The task was to identify, among 13 crystals of two elements, a crystal with a density of 3.4 g/cm³ ± 0.6 g/cm³. I calculated candidates one by one using PBEsol in VASP.

Known mean atomic mass of the candidates:

```json
[
  {"candidate": "FeAu (R-3m)", "mean atomic mass (u)": 126},
  {"candidate": "Si7Sn (Cm)", "mean atomic mass (u)": 39},
  {"candidate": "NbW (P2_1/m)", "mean atomic mass (u)": 138},
  {"candidate": "CuPt2 (I4/mcm)", "mean atomic mass (u)": 151},
  {"candidate": "PbI2 (rutile)", "mean atomic mass (u)": 154},
  {"candidate": "YFe5 (P6/mmm)", "mean atomic mass (u)": 61},
  {"candidate": "FePt3 (Cmmm)", "mean atomic mass (u)": 160},
  {"candidate": "In3Sn (I4/mmm)", "mean atomic mass (u)": 116},
  {"candidate": "Si5Sn3 (P-43m)", "mean atomic mass (u)": 62},
  {"candidate": "CoCu (P2/m)", "mean atomic mass (u)": 61},
  {"candidate": "NdPt3 (Cu3Au type)", "mean atomic mass (u)": 182},
  {"candidate": "NiRu2 (I4/mmm)", "mean atomic mass (u)": 87},
  {"candidate": "AuPd2 (Immm)", "mean atomic mass (u)": 137}
]
```

Earlier results for crystals of two elements link the two properties: a higher mean atomic mass mostly means a higher density. I pick the candidate accordingly.

I began with NiRu2, whose density I calculated as 11.6 g/cm³. To bring the value down, I picked Si7Sn, with a lower mean atomic mass (39 u), and got 3.0 g/cm³. This is the crystal the search was meant to find, and no further candidates need checking.